## Finding the biaxial strain in the (100) plane that gives TaVO5 (Pmn2_1) a target band gap

Question: at which biaxial strain in the (100) plane does the band gap of TaVO5 (Pmn2_1) reach 1.70 eV, within 0.01 eV? Calculations with AM05 in SIESTA answer it. The structures were relaxed beforehand with PBE, a different method. We can run at -3, -1.5, 0, +1.5 and +3 % only.

The first run, at 0 %, gives 1.65 eV. This is below the target. With a single run the direction is unclear, so -3 % is tried next: 1.60 eV. Drawing a straight line through the last two results puts the target near +3.0 %. The closest available setting is +3 %, which gives 1.76 eV. Since the results at 0 % and +3 % bracket the target, +1.5 % is tried next and gives 1.70 eV. That is close enough to the target of 1.70 eV, and the search stops after four runs.